This search aims to find the biaxial strain in its plane at which W2Se3S (single layer) attains a mean nearest-neighbour distance of 2.462 Å, to within 0.001 Å, using GFN1-xTB calculations in tblite. Only the settings -2, -1, 0, +1 and +2 % were available for the calculations, and any answer must be drawn from them.

Starting at 0 %, the calculation returns 2.468 Å. The value so far was too high. Because stretching a crystal usually moves its atoms apart, the next run used -1 %, which gave 2.462 Å. The result falls within the tolerance, which ends the search after two runs.